IrWO5 (I4mm): the strain along [001] under uniaxial stress required for a prescribed density

We sought the strain along [001] under uniaxial stress at which the density of IrWO5 (I4mm) reaches 6.34 g/cm³, within 0.01 g/cm³, using PBEsol calculations in Quantum ESPRESSO 7.5. Runs can be carried out only at 0, +0.8, +1.6 and +2.4 %, with no intermediate settings.

We began at 0 %, which yields 6.37 g/cm³. So far the value is too high. It is known that stretching a crystal usually lowers its density, and the search therefore continues with +0.8 %, for which we obtain 6.34 g/cm³. The result lies close enough to 6.34 g/cm³ to fall within the tolerance, and no further runs are needed.